This section searches 14 crystals that contain nitrogen for a band gap of 2.01 eV ± 0.10 eV. Calculations use LDA in VASP, one candidate at a time.

The mean nearest-neighbour distance of each candidate is known from earlier calculations:

\begin{tabular}{lrr}
\hline
candidate & structure & mean nearest-neighbour distance (Å) \\
\hline
TiNbVN3 & P3m1 & 2.08 \\
ZrHf4N5 & Immm & 2.23 \\
YAl4GaN6 & P3m1 & 1.91 \\
TiRu2WN2 & P4mm & 1.99 \\
TiMo3N4 & P-6m2 & 2.12 \\
VWN2 & Pmm2 & 2.09 \\
YScAl2N4 & I-4m2 & 2.02 \\
YScGaN3 & Cmmm & 2.15 \\
AlGa4InN6 & Cm & 1.93 \\
ScGaN2 & C2/m & 2.12 \\
TaNbCN & P3m1 & 2.22 \\
GaAlN2 & Pm & 1.89 \\
YSc2N3 & P-3m1 & 2.27 \\
SnH5CIBr2N2 & Pm & 1.59 \\
\hline
\end{tabular}

For crystals that contain nitrogen, earlier results indicate that the band gap is mostly smaller where the mean nearest-neighbour distance is larger. Candidates are selected accordingly.

AlGa4InN6 is calculated first. Result: 1.72 eV. Below target. A candidate with a smaller mean nearest-neighbour distance is taken: GaAlN2, mean nearest-neighbour distance = 1.89 Å, giving 3.10 eV. Too high. Next candidate with a larger mean nearest-neighbour distance: YAl4GaN6 (1.91 Å), result 2.57 eV. Status: no match. Expected mean nearest-neighbour distance range, from the results so far and the search rule: 1.91 Å to 1.93 Å. Untried candidates in that range: none. Closest result: AlGa4InN6, with 1.72 eV.